The biaxial strain in the (0001) plane at which Si3C (P3m1) attains a mean nearest-neighbour distance of 2.061 Å, within 0.001 Å, is sought through calculations with PBE in VASP 6.6.1. Results are available solely for -1.2, 0, +1.2 and +2.4 %.

Initially, at −1.2 %, the value is 2.050 Å.

The value so far is too low. Since stretching a crystal usually moves its atoms apart, the next run uses 0 %, which gives 2.054 Å.

A linear estimate places the target at about +2.1 %. The run at the nearest setting, +2.4 %, yields 2.067 Å.

By a straight line through the two latest runs, the target lies at about +1.3 %, so +1.2 % is next, giving 2.061 Å.

This meets the target within the tolerance and concludes the search.

The runs described above are listed below in the order performed.

```
strain (%)  mean nearest-neighbour distance (Å)
−1.2                                      2.050
0                                         2.054
2.4                                       2.067
1.2                                       2.061
```